### Screening crystals that contain carbon by mean nearest-neighbour distance

One at a time, 10 crystals that contain carbon are calculated with PBEsol in the unnamed plane-wave code until one has a mean nearest-neighbour distance of 1.93 Å, within 0.03 Å.

Known in advance for every candidate is its mean atomic mass, given here.

```
candidate          mean atomic mass (u)
Si5C3 (R3m)                       22.06
HfTa2C3 (I4/mmm)                  96.07
Ge3CO8 (C2)                       29.82
K4ZrCO6 (Imm2)                    29.64
HfTa3Al2C2 (P3m1)                 99.92
HfRuWC (P-6m2)                   118.85
Nb2SiC (P-6m2)                    56.48
Hf2GaC (P6_3/mmc)                109.68
Ca3MgC8 (Immm)                    20.05
Nb2AlC (R-3m)                     56.20
```

Earlier results suggest a rule for crystals that contain carbon. Those with a higher mean atomic mass mostly show a larger mean nearest-neighbour distance, and the next candidate is picked accordingly.

For Si5C3, the first candidate, the mean nearest-neighbour distance is 1.88 Å. That is too low, so next comes a crystal with a higher mean atomic mass: K4ZrCO6, at 29.64 u. It gives 1.94 Å. Having found the crystal that meets the target, the search stops after two runs.